### The density of ZrHf3O8 (Amm2) as a function of strain along [001] under uniaxial stress

At which strain along [001] under uniaxial stress does the density of ZrHf3O8 (Amm2) come to 9.535 g/cm³, to within 0.010 g/cm³? This question is addressed through PBEsol calculations carried out in VASP 6.6.1. Runs are possible at 0, +1, +2 and +3 % and at no other settings.

The initial run was made at +3 % and produced 9.388 g/cm³. Because stretching a crystal usually lowers its density, a value that is too low indicates which side of the range to pursue. The run at +2 % was chosen on that basis and yields 9.462 g/cm³. A straight line through the last two runs reaches the target at about +1.0 %. The nearest available setting is +1 %, which gave 9.536 g/cm³. The result is within the tolerance, so no further runs are required.

The table below gives the complete record of runs, arranged in the order in which they were made.

| strain (%) | density (g/cm³) |
|---|---|
| 3 | 9.388 |
| 2 | 9.462 |
| 1 | 9.536 |